Using UPET at the PET-OMat-S+D3(BJ) level, we calculate the shear modulus of 8 crystals of space group P6_3/mmc one at a time until a value of 36 GPa, within 1 GPa, is found.

Earlier calculations provide the formation energy for every candidate, as summarised in the following table.

| candidate | formation energy (eV/atom) |
|---|---|
| InSe | −0.490 |
| CsHgSb | −0.339 |
| SrReH9 | −0.318 |
| WMo3S8 | −0.996 |
| WS2 | −0.951 |
| InTe | −0.286 |
| InS | −0.604 |
| NaBeBi | 0.059 |

In the case of crystals of space group P6_3/mmc, earlier work shows that a higher formation energy is largely associated with a lower shear modulus, and the search is steered accordingly.

The first candidate, InS, gives a shear modulus of 18 GPa. Since the result lies below the target, the next candidate should have a lower formation energy. The choice is WMo3S8 (−0.996 eV/atom), giving 37 GPa. This crystal thus satisfies the target, and the search ends after two runs in total.